Finding a crystal with the wanted change in volume per atom among palladium-doped crystals

Using PBE in Quantum ESPRESSO 7.5, we go through 11 palladium-doped crystals one by one, looking for a change in volume per atom of -0.619 % within 0.100 %.

From earlier calculations, the distance to the site's neighbours is already known for every candidate:

| candidate | crystal structure | defect | mean distance to neighbours (Å) |
|---|---|---|---|
| Ti3Ir | Pm-3n | Pd-doped, cell of 32 atoms | 2.84 |
| Li2AuGe | F-43m | Pd-doped, cell of 32 atoms | 2.64 |
| Ni7Pt | Fm-3m | Pd-doped, cell of 32 atoms | 2.60 |
| Ag | fcc | Pd-doped, cell of 27 atoms | 2.91 |
| InAu | P4/mmm | Pd-doped, cell of 32 atoms | 2.98 |
| PtRu2 | Immm | Pd-doped, cell of 27 atoms | 2.76 |
| NiSi2 | fluorite | Pd-doped, cell of 24 atoms | 2.46 |
| NiRuSi4 | P4/mmm | Pd-doped, cell of 24 atoms | 2.50 |
| CoSi2 | fluorite | Pd-doped, cell of 24 atoms | 2.47 |
| Ni | fcc | Pd-doped, cell of 27 atoms | 2.54 |
| MgAu | CsCl type | Pd-doped, cell of 32 atoms | 2.83 |

For palladium-doped crystals, earlier calculations suggest that the distance to the site's neighbours and the change in volume per atom tend to move in opposite directions: a larger distance to the site's neighbours mostly means a smaller change in volume per atom. That guides which candidate to try.

First up is Pd-doped NiRuSi4, with a change in volume per atom of 1.002 %.

The value lies above the target, and Pd-doped PtRu2, whose distance to the site's neighbours of 2.76 Å is larger, is tried next. The result is 0.316 %.

Being too high, this points towards a larger distance to the site's neighbours. The candidate Pd-doped Ag, with a distance to the site's neighbours of 2.91 Å, gives -0.686 %.

That matches the target of -0.619 %, and the search ends after three runs.